### The biaxial strain in the (001) plane required for a given density of ZrTaCo4Si4 (Cmmm)

The question considered here is at which biaxial strain in the (001) plane the density of ZrTaCo4Si4 (Cmmm) reaches 8.17 g/cm³, to within 0.02 g/cm³. It is answered by calculations with PBEsol in CP2K. The available settings are restricted to -1.6, -0.8, 0, +0.8 and +1.6 %, and no intermediate values can be computed.

At 0 %, the starting point, the result is 8.06 g/cm³. The next run uses -1.6 % and gives 8.25 g/cm³. This setting was chosen because the value so far was too low, and stretching a crystal usually lowers its density.

Drawing a straight line through the two most recent results, one expects the target at roughly -0.93 %. At -0.8 %, the nearest setting to this, the value is 8.16 g/cm³. The deviation from the target is within the tolerance, and the search ends here.